At which biaxial strain in the (100) plane does AlGa2InP4 (Amm2) have a maximum zone-centre phonon frequency without LO shift of 438.1 cm⁻¹? Tolerance 1.0 cm⁻¹. Runs use PBEsol in VASP. We can compute at -3, -2, -1 and 0 % and at no other settings.

Run 1, at −2 %, gives 430.6 cm⁻¹. Value too low so far. Direction unknown, so tried −3 %. Got 438.5 cm⁻¹. −3 % works. Value 438.5 cm⁻¹, on target. Two runs in all. Between the runs, 438.1 cm⁻¹ is reached at about −2.95 % by interpolation.